Our aim was to tune the pressure until the change in volume per atom of Ta2NbCo9 (P-3m1) came within 0.10 % of -2.96 %. All runs were done in SevenNet with SevenNet-0. The runs were limited to 2.5, 5, 7.5 and 10 GPa, so no other settings were available to us.

The run at 10 GPa comes out at -3.80 %. The value from the first run, at the extreme setting, was too low. With only one direction left to go, we moved on to 5 GPa. This run gave -2.06 %. The linear estimate from the last two runs is about 7.6 GPa. We used 7.5 GPa, the nearest available setting, which gives -2.97 %. This is close enough to -2.96 %, and we are done after three runs.